This entry tracks a search for the pressure that brings the minimum optical phonon frequency of SnTe (Pnma) to 22.28 cm⁻¹, within 0.40 cm⁻¹, using rVV10 calculations in the unnamed plane-wave code. Bear in mind that we can only look at 0, 1, 2, 3 and 4 GPa, since those are the settings for which runs can be done here.

The first run, at 1 GPa, gives 16.95 cm⁻¹.

The result lies below the target. To learn which way to move, a second run was made at 3 GPa, and it gives 21.43 cm⁻¹.

The change went the right way but too little. Pushing on to 4 GPa gives 23.42 cm⁻¹.

No setting reaches the target within the tolerance. The target of 22.28 cm⁻¹ lies between the results for 3 GPa and 4 GPa, which are neighbours, but neither is close enough. The nearer one is 3 GPa, with 21.43 cm⁻¹. A straight line between the two results would hit the target at about 3.4 GPa.